### Tuning the density of SnPbTeSe (P4/mmm) by biaxial strain in the (001) plane

This search looks for the biaxial strain in the (001) plane at which SnPbTeSe (P4/mmm) has a density of 7.072 g/cm³, within 0.020 g/cm³. Each run uses PET-OMat-S in UPET. Runs are available only at -3, -2, -1 and 0 %.

The search starts at 0 %. The result is 6.941 g/cm³. The last result was too low. The next setting was chosen on the side indicated by a known effect. That effect is that stretching a crystal usually lowers its density. With -2 %, the value is 7.197 g/cm³. The last two runs, joined by a straight line, point to about -1.0 %. The next run is at -1 %, the nearest setting. It gives 7.067 g/cm³. The search finished after three runs. The last result is within the tolerance.